The aim is to find the pressure at which MgSn3O4 (P4mm) has a mean nearest-neighbour distance of 2.1444 Å, to within 0.0004 Å. Each trial setting is calculated with rev-vdW-DF2 using VASP. Runs are available at 0, 0.5, 1 and 2 GPa and at no other settings.

The search opens with a run at 0 GPa, which gives 2.1471 Å.

The value obtained so far is too high. Since pressure usually brings the atoms closer together, the next run uses 0.5 GPa, which gives 2.1445 Å. With this result inside the tolerance, we stop after two runs.